Finding the biaxial strain in the (100) plane at which Sr2TiO4 (I4/mmm) reaches a set mean nearest-neighbour distance

For Sr2TiO4 (I4/mmm), the mean nearest-neighbour distance depends on the biaxial strain in the (100) plane. Runs with PET-MAD-S 1.6+D3(BJ) in UPET find the biaxial strain in the (100) plane that gives 2.1142 Å, within 0.0020 Å. Runs are possible only at -1.5, -0.75, 0, +0.75 and +1.5 %.

The first run, at 0 %, gives 2.1049 Å. The value is too low. We know that stretching a crystal usually moves its atoms apart. So we move to +0.75 %. The result is 2.1144 Å. This is close enough. The search stops.